Band gap screening across crystals that contain zinc

The aim is to find, among 8 crystals that contain zinc, one with a band gap of 2.28 eV (tolerance 0.07 eV). Each candidate is calculated in turn with PBE0 in the unnamed code.

For reference, here is the mean nearest-neighbour distance of every candidate, taken from earlier calculations:

```
candidate        mean nearest-neighbour distance (Å)
ZnGeSb2 (I-42d)                                2.645
Zn2GePbP4 (I-4)                                2.385
ZnHgSe2 (Cm)                                   2.522
ZnGeAs2 (I-42d)                                2.446
ZnGeP2 (I-42d)                                 2.342
ZnPbP2 (I-42d)                                 2.448
ZnSe (wurtzite)                                2.465
ZnO (R3m)                                      1.977
```

Previous results for crystals that contain zinc say that a larger mean nearest-neighbour distance mostly means a smaller band gap, at least within this group. The search relies on that. ZnGeAs2 first: 1.62 eV. That is below target. Next is ZnGeP2, with a smaller mean nearest-neighbour distance of 2.342 Å. Result: 2.62 eV. A linear estimate through the last two runs gives about 2.377 Å in mean nearest-neighbour distance. The closest candidate not yet run is Zn2GePbP4, at 2.385 Å. It gives 1.89 eV. Nothing found. Going by the data collected and the rule the search follows, the window for mean nearest-neighbour distance is 2.342 Å to 2.385 Å, and no remaining candidate sits inside it. The nearest value came from ZnGeP2: 2.62 eV.